To find out which pressure brought the mean nearest-neighbour distance of InCu3Ag2Sn2 (Pm) to 2.6535 Å (within 0.0020 Å), I did a series of calculations in VASP 6.6.1 with PBE. Runs were possible at 0, 1.5, 3 and 4.5 GPa and at no other settings.

Starting at 0 GPa, I got 2.6900 Å. With the result too high, I used the fact that pressure usually brings the atoms closer together to pick the side of the next step. 1.5 GPa gave 2.6782 Å. A straight line through the last two runs reached the target at about 4.6 GPa. The nearest available setting was 4.5 GPa, which gave 2.6541 Å. That was within the tolerance of the target, so the search stopped there.